**Search of germanium-doped crystals for a wanted substitution energy**

To find a crystal among 11 germanium-doped crystals with a substitution energy of 1.497 eV (within 0.200 eV), I calculated candidates one at a time using r2SCAN+D3(BJ)-ATM in the unnamed plane-wave code. For each candidate, the change in volume per atom is available from earlier calculations:

| candidate | crystal structure | defect | change in volume (%) |
|---|---|---|---|
| SrBi2O6 | P-31m | Ge-doped, cell of 27 atoms | -3.4 |
| SrSiO3 | cubic perovskite | Ge-doped, cell of 40 atoms | 1.5 |
| GaS | P6_3/mmc | Ge-doped, cell of 32 atoms | -0.1 |
| CdCN2 | R-3m | Ge-doped, cell of 64 atoms | 1.5 |
| SrGa2Au2 | Cmme | Ge-doped, cell of 30 atoms | 0.0 |
| AlN | wurtzite | Ge-doped, +2.4% biaxial strain in the (0001) plane, cell of 48 atoms | 1.8 |
| Cu3PSe4 | I-42m | Ge-doped, cell of 32 atoms | 0.8 |
| HgTe | zinc blende | Ge-doped, cell of 54 atoms | -1.0 |
| CdCu2SnSe4 | I-42m | Ge-doped, cell of 32 atoms | -1.5 |
| Al4Se3S | P3m1 | Ge-doped, cell of 32 atoms | -0.3 |
| BiAs2S4 | P1 | Ge-doped, cell of 28 atoms | -0.7 |

Going by earlier results for germanium-doped crystals, those with a larger change in volume per atom mostly have a higher substitution energy. This guides which one to try.

I began with Ge-doped GaS and got a substitution energy of 3.600 eV. That is too high, so a crystal with a smaller change in volume per atom comes next: Ge-doped CdCu2SnSe4, whose change in volume per atom is -1.5 %. It gives 0.330 eV. A straight line through the last two results puts the target at a change in volume per atom of about -1.0 %. Of those left, Ge-doped HgTe comes nearest (-1.0 %), and it gives 1.782 eV. After three runs, I have to report no hit. The guiding rule, together with what the runs gave, puts the change in volume per atom of the wanted crystal between -1.5 % and -1.0 %, with 1.497 eV as the aim. No candidate left untried falls there. Nearest was Ge-doped HgTe, with 1.782 eV.